### Target effective hole mass in crystals that contain cadmium

The question is which of 11 crystals that contain cadmium reaches an effective hole mass of 0.362 mₑ, with a tolerance of 0.050 mₑ. Candidates are calculated individually with r2SCAN in VASP.

Earlier calculations give the band gap for every candidate, as shown in the following table.

```
candidate           band gap (eV)
Cd5TeSe4 (I-4m2)              0.9
Cs3Cd2PbF9 (P-3m1)            3.8
Mg3Zn2Cd3S8 (Pm)              2.4
MgCd2Se3 (P3m1)               1.5
TiCdCu2Te4 (I-42m)            0.5
Mg2ZnCd3Te6 (C222)            1.8
Cd4TeSeS2 (I-4)               1.2
CdAg2SiS4 (I-42m)             1.4
Cr4CdCoO8 (F-43m)             1.7
Zn2Cd3Te5 (R3m)               1.2
Zn5CdW2N8 (P1)                2.6
```

For crystals that contain cadmium, earlier results link a larger band gap with a larger effective hole mass in most cases. Candidates are picked on that basis.

The first candidate is Cd5TeSe4, with an effective hole mass of 0.240 mₑ. Below target. Next is Cd4TeSeS2, chosen for its larger band gap (1.2 eV), with the result 0.298 mₑ. On a linear estimate, the target corresponds to a band gap of about 1.5 eV. Among the candidates not yet tried, MgCd2Se3 is closest with 1.5 eV. Its result is 0.338 mₑ. This crystal meets the target, which ends the search.